Matching a wanted electronic permittivity among crystals that contain hafnium

We have 11 crystals that contain hafnium and want one with an electronic permittivity of 6.383, allowing 0.100. Calculations with LDA in VASP are made for one candidate at a time. Before these calculations, the structures were relaxed with a different method, r2SCAN.

Below is the minimum direct gap of each candidate, taken from earlier calculations.

```
candidate  structure  minimum direct gap (eV)
HfSiS4      I4_1/amd                    1.748
Hf3SiO8         Immm                    2.551
HfSnO4          Pnc2                    2.995
Sr2HfSiO6      Fm-3m                    4.160
Hf3SnO8         Immm                    2.589
HfZn2SiO6         R3                    3.440
Sr3HfTiO7       I4mm                    2.049
HfZnO3           R-3                    4.154
Sr2HfGeO6      Fm-3m                    4.518
HfSiO4      I4_1/amd                    5.665
MgHfO3           R-3                    4.934
```

To choose the next candidate, we use a trend seen in earlier results for crystals that contain hafnium: where the minimum direct gap is larger, the electronic permittivity is mostly lower.

First we calculate Sr2HfSiO6 and find 4.265.

This is too low, so we turn to a crystal with a smaller minimum direct gap: Sr3HfTiO7, whose minimum direct gap is 2.049 eV. It gives 4.828.

We fall short of the target, so the next candidate is HfSiS4, with a smaller minimum direct gap of 1.748 eV. Its result is 8.756.

After three runs, the search ends without a match. Taken together, the results so far and the rule that guided the search place the wanted crystal at a minimum direct gap between 1.748 eV and 2.049 eV, yet none of the untried candidates falls in that range. The closest result was that of Sr3HfTiO7, at 4.828.